## Change in volume per atom of Li2Se (antifluorite) as a function of pressure

For Li2Se (antifluorite), the change in volume per atom is to be brought to -11.93 % within 0.50 % by choosing the pressure. Runs use r2SCAN+SOC in VASP 6.6.1. No setting other than 2, 4, 6 and 8 GPa can be run.

The search begins at 2 GPa, which gives -4.96 %.

The first run used the setting at one end of the range, and its value was too high. Only settings on one side remain, so 4 GPa is next. It gives -8.92 %.

The last two runs, joined by a straight line, point to about 5.5 GPa. The run is made at 6 GPa, the nearest setting, and gives -12.21 %.

This lies close enough to the target of -11.93 %, and the search stops after three runs.